The electron affinity of InP (zinc blende) as a function of thickness of a film with (110) faces

The aim here is to find the thickness of a film with (110) faces that gives InP (zinc blende) an electron affinity of 3.58 eV, within 0.04 eV. I ran the calculations with PBE in GPAW. The settings are limited to 4.2, 8.4, 12.6 and 16.9 Å, so any run has to use one of them.

I began with a run at 8.4 Å and got 4.03 eV. The value is too high, and one run alone does not show the direction. A second run at 16.9 Å gave 4.30 eV.

Wrong direction. On the other side, at 4.2 Å, I got 3.58 eV. Since this lies within the tolerance, no further runs were needed. The search took three runs in total.